Calculations with PET-OMat-S in UPET are used to find the biaxial strain in its plane at which the film height of NbSbSe4 (single layer) equals 3.12 Å to within 0.01 Å. Calculations are restricted to the settings 0, +0.75, +1.5 and +3 %.

The initial calculation is made at 0 % and returns 3.15 Å. With +1.5 %, the next run gives 3.10 Å. This follows from the first run, which used the outermost setting and returned a value that was too high, so only one side of the range was left to search. A straight line through the last two runs reaches the target at about +0.90 %. The nearest available setting, +0.75 %, gives 3.12 Å. This agrees with the target within tolerance, which ends the search.

Below is the complete list of runs, in the order in which they were performed.

```
strain (%),height (Å)
0,3.15
1.5,3.10
0.75,3.12
```